## Crystals of three elements screened by mean nearest-neighbour distance

PBE calculations in VASP, done one candidate at a time, are used to find which of 10 crystals of three elements has a mean nearest-neighbour distance within 0.040 Å of 2.009 Å. For all candidates, the mean atomic mass is known in advance:

| candidate | mean atomic mass (u) |
|---|---|
| Ag5PdSn2 (Pmm2) | 110 |
| SrCd3Se4 (Pm-3m) | 93 |
| TeSe3O12 (P-1) | 35 |
| GaInO3 (I4/mcm) | 47 |
| Ni2WSb (Heusler) | 106 |
| Co9Rh2Ir (P-62m) | 77 |
| CrWO6 (P4/nmm) | 41 |
| TlCuO2 (P6_3/mmc) | 75 |
| Y3Ga9Pt2 (Immm) | 92 |
| AgAu3Pd4 (C2/m) | 141 |

Earlier results for crystals of three elements show that those with a higher mean atomic mass mostly have a larger mean nearest-neighbour distance, and we use this to guide the choice.

First, AgAu3Pd4 is calculated, with a result of 2.847 Å. The result lies above the target, so we pick Co9Rh2Ir, whose mean atomic mass of 77 u is lower. Its result is 2.500 Å. The value is too high. CrWO6, whose mean atomic mass is lower at 41 u, comes next and gives 1.755 Å. From a straight line through the two most recent results, the target corresponds to a mean atomic mass of about 53 u. The closest remaining crystal is GaInO3 (47 u), with a result of 2.014 Å. That is within the tolerance, so the search ends with this crystal.